Our aim is a crystal with an electron affinity of 3.68 eV, within 0.06 eV, among 9 sheets that contain selenium. We calculate candidates one after the other with PBE in PySCF 2.15.1. We relax the crystal structures with PBE+D3(BJ) before these calculations.

The table shows the band gap of every candidate, taken from earlier calculations.

| candidate | form | band gap (eV) |
|---|---|---|
| Hf3SeS5 | single layer | 1.195 |
| WSe2 | 4 layers | 1.029 |
| In2SeS | 4 layers | 0.843 |
| PtSe2 | single layer | 1.431 |
| BiSbTe2Se | single layer | 0.797 |
| WMoSe4 | single layer | 1.547 |
| ZrHfSe4 | single layer | 0.418 |
| MoSe2 | 2 layers | 1.112 |
| Mo2Se3S | 2 layers | 1.163 |

Earlier results for sheets that contain selenium show that those with a larger band gap mostly have a smaller electron affinity, and this guides the choice.

The search begins with In2SeS. Its electron affinity is 4.78 eV.

We are above the target and move to a larger band gap: WMoSe4, at 1.547 eV, yields 3.65 eV.

With this result the crystal matches 3.68 eV, and the search stops after two runs.